In this example we had 9 sheets that contain sulfur and wanted to find one with an electron affinity of 5.753 eV, within 0.100 eV. We calculated the electron affinity with r2SCAN in GPAW, one candidate at a time. As a first step, done beforehand, the crystal structures had been relaxed with rev-vdW-DF2.

We began by looking up the band gap of each candidate, which earlier calculations had already provided. These values are collected here.

```
candidate          form  band gap (eV)
CrSBr      single layer          1.164
GeS            2 layers          1.686
TiS2           4 layers          0.340
GaSBr          2 layers          1.758
Ga2FeS4        2 layers          0.592
Ge2SeS     single layer          1.515
Ge4Se3S    single layer          1.441
WS2        single layer          2.018
GeSnS2         2 layers          1.028
```

Our choice was guided by earlier results for sheets that contain sulfur. In those, a larger band gap had mostly come with a smaller electron affinity. We started with Ge4Se3S. Its electron affinity was 3.259 eV. The result was below the target. We therefore picked TiS2, with a smaller band gap of 0.340 eV, and got 6.184 eV. A straight line through the last two results put the target at a band gap of about 0.502 eV. Of the candidates left, Ga2FeS4 came nearest (0.592 eV), and it gave 3.923 eV. This search did not find a crystal, and it is worth seeing why it stopped. The results so far, read through the search rule, placed the wanted band gap between 0.340 eV and 0.592 eV, and no untried candidate lay in that range. The closest one was TiS2, with 6.184 eV. In total the search took three runs.